Tuning CdTe (wurtzite) to a target electron affinity by way of the thickness of a film with (11-20) faces

Goal: find the thickness of a film with (11-20) faces at which the electron affinity of CdTe (wurtzite) reaches 3.986 eV, within 0.030 eV. Calculations with PBE in VASP answer this. Possible settings: 4.7, 7, 9.4 and 11.7 Å only.

Run one is at 4.7 Å and gives 3.378 eV. 7 Å comes next, because the first run, made at an extreme setting, gave too low a value and left settings on one side only. Result: 3.733 eV. Moving further in the same direction, to 11.7 Å, gives 3.970 eV. This is within the tolerance, so the search ends.